Which of the 12 crystals that contain sulfur has an effective hole mass of 0.414 mₑ, to within 0.020 mₑ? The effective hole mass is calculated for one candidate at a time with WC in FLEUR MaX-R8.1. These calculations start from structures that had already been relaxed with r2SCAN.

Each candidate's band gap has already been calculated. The values are summarised in the table below.

```
candidate          band gap (eV)
K3SF (Pm-3m)                2.42
SrCaS2 (P4/mmm)             2.31
ScInS2 (R-3m)               0.35
LaTlS2 (R-3m)               1.96
Zn3BeS4 (P-43m)             2.65
Zr2As2S (P-3m1)             0.45
PbS (P6_3/mmc)              1.33
SrAgSCl (P4/nmm)            1.12
Cd5HgS6 (P3m1)              0.54
CdS (wurtzite)              1.01
LiAlS2 (P6_3/mmc)           1.91
ZnS (wurtzite)              2.05
```

Earlier results for crystals that contain sulfur show that those with a larger band gap mostly have a larger effective hole mass, and this guides the choice of the next candidate. For the first candidate, Cd5HgS6, the result is 0.256 mₑ. Too low. The next choice is CdS, whose band gap of 1.01 eV is larger, and it yields 0.308 mₑ. Drawing a straight line through the two most recent results points to a band gap near 1.97 eV. We therefore try LaTlS2 (1.96 eV) and obtain 0.423 mₑ. With this result inside the tolerance, the crystal sought has been found.